This entry searches 12 crystals of space group P3m1 for one with an isotopically pure lattice thermal conductivity at 300 K of 42.46 W/(m K), within 2.00 W/(m K). Candidates are calculated one by one with PET-OMAD-S in UPET. Known Debye temperature, taken from earlier calculations, per candidate:

```
candidate,elastic Debye temperature (K)
Al2GaSb3,263
MgZn2S3,336
Mg2Zn2TeS3,279
Ga6Sb2AsP3,308
Al6SbAs4P,348
ScAlN2,637
Al2Ga4As3P3,365
Cd2HgSe3,163
Cd2HgTe3,140
Zn3CdSe2S2,267
HgZnTe2,160
GaAlP2,440
```

Trend for crystals of space group P3m1: higher Debye temperature, mostly higher isotopically pure lattice thermal conductivity at 300 K. Used to guide the search. First candidate: HgZnTe2, with 1.20 W/(m K). That is too low. So the next candidate has a higher Debye temperature: Al2Ga4As3P3, with 365 K. It gives 29.67 W/(m K). Linear estimate: a Debye temperature of about 457 K. Nearest remaining candidate: GaAlP2, with 440 K. Result: 43.86 W/(m K). This is the one that was looked for, with the target of 42.46 W/(m K) met.